On the biaxial strain in its plane needed for a given electron affinity in B2PN (single layer)

To find the biaxial strain in its plane that brings the electron affinity of B2PN (single layer) to 3.307 eV within 0.020 eV, runs with WC in Quantum ESPRESSO 7.5 are made at several settings. Runs could be performed at -3, -1.5, 0, +1.5 and +3 % and at no other settings.

To begin with, a run at 0 % gives 3.226 eV. This is too low, and one run does not show which way to go, so a second run is made at −3 %. It gives 3.062 eV. Drawing a straight line through the last two results puts the target near +1.5 %, so the next run is at +1.5 %, the closest setting available. It gives 3.301 eV. The target is reached at +1.5 %, which gives 3.301 eV.